### Finding the shear strain between [001] and [110] that gives GeO2 (rutile) a chosen mean nearest-neighbour distance

Using r2SCAN in the unnamed plane-wave code, I searched for the shear strain between [001] and [110] at which GeO2 (rutile) has a mean nearest-neighbour distance of 1.871 Å, with a tolerance of 0.001 Å. In practice, runs were possible at the following settings and no others: 0, +1.5, +3 and +4.5 %.

The search began with a run at 0 %, giving 1.877 Å. The first run used the setting at one end of the available range, and the value it gave was too high. This meant that only the settings on one side of it were left to try, so the next run used +3 %, which gave 1.867 Å.

A straight line through the last two runs reaches the target at about +1.8 %. The nearest available setting is +1.5 %, which gives 1.872 Å. This is close enough to 1.871 Å to meet the tolerance, and so the search ended.